Out of 10 crystals that contain tin, we look for a crystal whose longitudinal speed of sound comes to 4.745 km/s, allowing 0.200 km/s. Its longitudinal speed of sound is computed candidate by candidate with SevenNet-0 in SevenNet. The mean atomic mass is already known for every candidate, and the table below lists it.

| candidate | structure | mean atomic mass (u) |
|---|---|---|
| Sr6SnPbO2 | Fm-3m | 88.36 |
| MnCoSn2 | Imm2 | 87.82 |
| Si3Ge3SnC | Cm | 54.11 |
| GeSn5N8 | Pm | 55.59 |
| ErAgSn | half-Heusler | 131.28 |
| Mg3Si2Ge2SnN8 | P1 | 31.57 |
| CdSn2Pb3Te6 | Cmmm | 144.75 |
| ErHgSn | half-Heusler | 162.19 |
| SiGeSn2O8 | Pmmm | 38.84 |
| SrCa5GeSnO2 | Amm2 | 51.13 |

Among crystals that contain tin, a higher mean atomic mass has mostly gone together with a lower longitudinal speed of sound in earlier results, and the search uses this to decide which candidate to try. We start with SiGeSn2O8, for which the calculation gives 7.558 km/s. Being above the target, the result points toward a higher mean atomic mass, so we calculate ErAgSn (131.28 u) and find 3.361 km/s. The linear estimate based on the two most recent results is a mean atomic mass of about 100.80 u. Sr6SnPbO2 comes closest among the remaining crystals, at 88.36 u, and gives 3.670 km/s. Because the last value is too low, the next candidate should have a lower mean atomic mass. Si3Ge3SnC, at 54.11 u, is chosen and yields 4.837 km/s. This is within the tolerance around the target of 4.745 km/s, so the crystal sought has been found.